The aim was to find, among 8 films that contain oxygen, a crystal whose work function is 6.7 eV to within 0.1 eV. Each candidate was calculated separately using PW91 in SIESTA. From earlier calculations, the mean nearest-neighbour distance is already available for all candidates:

```
candidate,crystal structure,film,mean nearest-neighbour distance (Å)
OsO2(001),rutile,11.2 Å,1.931
Li2NiAuO4(100),I-4m2,8.6 Å,1.989
RuWO4(010),Cmmm,3.4 Å,1.954
ZnCdO2(110),P4/mmm,6.8 Å,2.191
LaCuSbO(100),P4/nmm,8.2 Å,2.431
CuRhO2(10-10),R-3m,5.4 Å,1.872
MnO2(100),rutile,8.9 Å,1.855
CuO(101),P4_2/mmc,10.3 Å,1.905
```

Among films that contain oxygen, a larger mean nearest-neighbour distance has generally gone together with a smaller work function in earlier results. The selection here is guided accordingly.

For the first candidate, CuO(101), the work function comes out as 5.6 eV. That is too low, so the next candidate should have a smaller mean nearest-neighbour distance: MnO2(100), at 1.855 Å. It gave 6.8 eV. The target is met by MnO2(100), with 6.8 eV. In total, two runs were needed.